**Matching a band gap within crystals that contain calcium**

The goal is to find, among 15 crystals that contain calcium, one with a band gap of 4.2 eV ± 0.2 eV. Each candidate is calculated with rSCAN in VASP. The crystal structures were relaxed beforehand with PBEsol. Known values of the mean atomic mass for the candidates:

```
candidate              mean atomic mass (u)
CaLiSnHO4 (P2_1)                      28.84
CaNbSnPbO6 (F-43m)                    55.49
Ba3CaNb2O9 (P6_3/mmc)                 52.12
CaHfSnPbO6 (F-43m)                    64.05
SrCaNi4As4 (C2/m)                     66.22
SrCaTiSnO6 (Pmmm)                     39.03
CaTiCd4Sb4 (P2/m)                    102.46
Ca2ZrTiO6 (Fm-3m)                     31.52
CaCO3 (R-3c)                          20.02
RbCaI3 (Pnma)                        101.25
CaO (rock salt)                       28.04
SrCaAu4As4 (C2/m)                    121.53
CaTiSnPbO6 (F-43m)                    50.98
CaPbSb4O12 (P-31m)                    51.46
CaCd3Ge (P4/nmm)                      89.99
```

Previous results for crystals that contain calcium show mean atomic mass and band gap moving in opposite directions in most cases, with a higher mean atomic mass usually paired with a smaller band gap. This guides the selection.

Starting with CaNbSnPbO6, we obtain a band gap of 0.0 eV. The value falls short. CaCO3, with a lower mean atomic mass of 20.02 u, is tried next and gives 5.7 eV. A linear estimate from the last two results points to a mean atomic mass near 29.35 u. The closest remaining candidate is CaLiSnHO4, at 28.84 u, with a result of 3.2 eV. From a linear estimate, the target lies at a mean atomic mass of about 25.31 u. Among the candidates left, CaO is closest with 28.04 u, giving 4.2 eV. It is the crystal that was looked for, found after four runs.